Which of the crystals of space group P1 has the wanted band gap?

We look for a crystal with a band gap of 2.6 eV, within 0.1 eV. There are 8 crystals of space group P1 to choose from. Each candidate is calculated on its own, with PBE in CP2K. Structure relaxation was a separate step. It used another method, r2SCAN.

Below is the mean atomic mass of each candidate. These values are already known.

```
candidate,mean atomic mass (u)
TaNb5O15,42.2
Zn2CdSe2S,72.2
La9Pd5Pt,131.8
Zr3HfSe8,90.3
Zr3HfO8,48.3
AlGaIn2S6,51.9
Zr3HfS8,59.1
Ta5NbO15,58.9
```

This rule holds for crystals of space group P1 in earlier results: if the mean atomic mass is higher, the band gap is mostly smaller. It guides the search.

The search begins with Zr3HfSe8, which gives 0.4 eV.

This falls short. We try TaNb5O15, with a lower mean atomic mass of 42.2 u. It gives 2.6 eV.

This is the crystal we were looking for.